# Pressure needed for a target lattice parameter a in Ti2Sn (P6_3/mmc)

At which pressure does Ti2Sn (P6_3/mmc) have a lattice parameter a of 4.6632 Å, within 0.0060 Å? To be answered by PBE calculations in CP2K 2026.2. Runs are available only at 0, 2.5, 5, 7.5 and 10 GPa.

The first calculation, at 0 GPa, gives 4.7828 Å.

5 GPa was chosen next because pressure usually shortens the lattice parameters and the value so far is too high. It gives 4.7197 Å.

From a linear fit to the last two runs, target near 9.5 GPa. Closest setting 10 GPa gives 4.6660 Å.

This is within the tolerance around the target of 4.6632 Å, so the search ends here after three runs.

For reference, the runs in the order performed:

```
pressure (GPa)   a (Å)
0               4.7828
5               4.7197
10              4.6660
```